Our question: at what biaxial strain in the (0001) plane does the band gap of AlBN2 (P3m1) reach 3.975 eV, within 0.020 eV? We answer it with LDA calculations in ABINIT. Runs are possible at -0.75, 0, +0.75 and +1.5 %, and at no other setting.

The first run is at 0 %. It gives 4.099 eV. The value is above the target. With a single point we cannot yet see the direction. We try -0.75 %. The result is 3.981 eV. This is close enough to the target of 3.975 eV. We stop here.